The question is which of 12 crystals of two elements has a transverse speed of sound of 4.1 km/s, within 0.1 km/s. The transverse speed of sound is calculated for one candidate at a time with PBE in Quantum ESPRESSO. The mean nearest-neighbour distance values below come from earlier calculations, one for each candidate.

| candidate | structure | mean nearest-neighbour distance (Å) |
|---|---|---|
| CaPd2 | cubic Laves | 2.896 |
| ZrHf | R-3m | 3.187 |
| GaSb | wurtzite | 2.686 |
| HfN | rock salt | 2.271 |
| HgSe | wurtzite | 2.711 |
| CuPd3 | Cu3Au type | 2.741 |
| ZrC | rock salt | 2.354 |
| ScRu | CsCl type | 2.779 |
| MgO | zinc blende | 1.998 |
| NbO | Pm-3m | 2.117 |
| Al2Cu | antifluorite | 2.502 |
| NbP | I4_1md | 2.541 |

To choose the next candidate, it helps that for crystals of two elements a larger mean nearest-neighbour distance has mostly gone with a lower transverse speed of sound in earlier results.

For the first calculation I took CaPd2. The result is 2.3 km/s. Since the result is too low, I moved to a crystal with a smaller mean nearest-neighbour distance, namely ZrC (2.354 Å), which gives 5.0 km/s. From a straight line through the two most recent results, the target should sit at a mean nearest-neighbour distance of about 2.535 Å. The best match left is NbP at 2.541 Å, giving 4.1 km/s. With this result the crystal counts as a match for 4.1 km/s, and no further candidates need to be checked.